**Which strain along [1-100] under uniaxial stress gives Pt2Si3 (P6_3/mmc) the volume per atom we want**

So for Pt2Si3 (P6_3/mmc), we're looking for the strain along [1-100] under uniaxial stress where the volume per atom comes out at 16.363 Å³, within 0.005 Å³. The runs are PET-OMat-S, done in UPET 0.3.1. The choices are -1, 0, +1 and +2 %. Those are the only settings we can run.

At +1 %, the result is 16.334 Å³. That's our starting point. So far the value is too low. We know that stretching a crystal usually gives it more volume. So the next setting is +2 %. It gives 16.365 Å³. That is within the tolerance. We stop here.